# Target volume per atom for MgO (wurtzite) and the biaxial strain in the (11-20) plane that yields it

Question: at which biaxial strain in the (11-20) plane does the volume per atom of MgO (wurtzite) reach 11.55 Å³, within 0.03 Å³? Calculations with PBEsol in VASP 6.6.1 answer it. Runs are available only at -3, -1.5, 0, +1.5 and +3 %.

At 0 %, the first run gives 11.83 Å³. The value is too high, and stretching a crystal usually gives it more volume. So -3 % comes next. It gives 11.54 Å³. Result: -3 %, with 11.54 Å³. This meets the target.